## Finding a target maximum atomic spin moment among crystals that contain palladium

We search 9 crystals that contain palladium for one whose maximum atomic spin moment equals 1.403 μB within 0.100 μB. Each candidate requires a calculation with PBE, carried out in CP2K. Earlier calculations give the mean nearest-neighbour distance for each candidate, as shown below.

```
candidate              mean nearest-neighbour distance (Å)
MnFePd (P3m1)                                       2.6259
MnPdSb (half-Heusler)                               2.7144
Fe3PdN (Pm-3m)                                      2.0948
Co2PdPt (C2/m)                                      2.6478
MnPd (P4/mmm)                                       2.7200
Ni3Pd (Fm-3m)                                       2.5252
Co2PdGe (Heusler)                                   2.5623
ScFePd (Imma)                                       2.6568
Ni3Pd (P6_3/mmc)                                    2.5313
```

For crystals that contain palladium, earlier results indicate that a larger mean nearest-neighbour distance mostly goes with a larger maximum atomic spin moment, and the choice of candidates is guided by this.

For MnPdSb, taken first, the result is 4.440 μB. This is too high, so a crystal with a smaller mean nearest-neighbour distance is chosen next: Ni3Pd (Fm-3m), with a mean nearest-neighbour distance of 2.5252 Å. It gives 0.707 μB. According to a straight line through the last two points, the target lies at a mean nearest-neighbour distance of about 2.5605 Å. The remaining candidate closest to this is Co2PdGe (2.5623 Å), giving 1.356 μB. With this value the target of 1.403 μB is met within the tolerance, and this crystal is taken as the one sought.